We seek, among 13 crystals that contain nickel, a crystal with a volume per atom of 15.388 Å³. A deviation of 0.200 Å³ is accepted. Each candidate is calculated separately with WC, using SIESTA. Each candidate is listed with its mean atomic mass, which is known beforehand.

| candidate | mean atomic mass (u) |
|---|---|
| MnNi (CsCl type) | 56.8 |
| HfNiGe2 (Pmmn) | 95.6 |
| NiAuSnSb (P3m1) | 124.0 |
| Ni2SiGe (Pmm2) | 54.5 |
| NiCuSb2 (P-3m1) | 91.4 |
| Al2NiRu (P4/mmm) | 53.4 |
| MgNiCu (P3m1) | 48.8 |
| NiCu (C2) | 61.1 |
| Ni2CuSn (F-43m) | 74.9 |
| NiRuSiGe (P2_1) | 65.1 |
| Zr2V3Ni (R-3m) | 65.7 |
| NiPdPt2Ge4 (Pm) | 105.7 |
| Ni3Pd3Sn2 (Pm) | 91.6 |

The choice is guided by a trend. For crystals that contain nickel, those with a higher mean atomic mass mostly show a larger volume per atom.

First, NiPdPt2Ge4 is calculated. Its volume per atom is 15.632 Å³. The value is too high. A lower mean atomic mass is called for, so HfNiGe2 comes next (95.6 u). The result is 15.464 Å³. The search is complete after two runs. This is the crystal sought.